Finding the pressure at which Nb (bcc) has the desired volume per atom

For Nb (bcc), the pressure is sought at which the volume per atom equals 17.5 Å³ to within 0.1 Å³. The calculations use PBE in SIESTA 5.4.2. Runs can be carried out at the following settings only: 0, 3, 6 and 12 GPa.

The first run, at 0 GPa, gives 18.2 Å³. It is known that pressure lowers the volume per atom. With the current value too high, this points to 6 GPa as the next setting, which gives 17.7 Å³. The direction was correct but the distance insufficient, so 12 GPa is tried next. It yields 17.2 Å³. No setting meets the tolerance. The target of 17.5 Å³ lies between the results for 6 GPa and 12 GPa, which are neighbouring settings, but neither result is close enough. The closer of the two is 6 GPa, with 17.7 Å³. A straight line between the two results reaches the target at about 8.4 GPa.